This report tracks a search for the pressure that brings the volume per atom of NaLaTi2O6 (Fm-3m) to 11.449 Å³ within 0.020 Å³, using PBEsol in Quantum ESPRESSO. Only the settings 0, 1.5, 3 and 6 GPa are available for runs.

The first run, at 0 GPa, gives 11.500 Å³.

The value so far is too high. Since pressure lowers the volume per atom, the next run used 1.5 GPa, which gave 11.414 Å³.

Neither 0 GPa nor 1.5 GPa, adjacent among the available settings, comes within tolerance of the target, although 11.449 Å³ lies between their results. The nearer one is 1.5 GPa (11.414 Å³). Interpolating linearly, the target would be reached at about 0.9 GPa.